At which biaxial strain in the (100) plane does the strain normal to the plane of Ba2Zn3As2O2 (I4/mmm) reach -0.881 %, within 0.200 %? Calculations with PET-MAD-S 1.6 in UPET answer this. Runs are possible at -3, -1.5, +1.5 and +3 %, and not at any setting in between.

A first run is made at -3 %. It gives 2.292 %.

Here the value is too high, and a crystal that is stretched in a plane usually gets thinner across it. This points to +1.5 % as the next setting, which yields -0.966 %.

The result lies within the tolerance, and the search stops here.